The aim is to find the biaxial strain in the (001) plane at which the volume per atom of WMo2 (C2/m) reaches 15.077 Å³, to within 0.030 Å³. The volume per atom is calculated with PBEsol in GPAW. Calculations are available only at the following settings: -2, -1, 0, +1 and +2 %.

A first calculation at −1 % gives 15.268 Å³. It is known that stretching a crystal usually gives it more volume. With the current value too high, the next run therefore uses −2 % and returns 15.097 Å³. This value is acceptable, being within the tolerance, and the search concludes with two runs in all.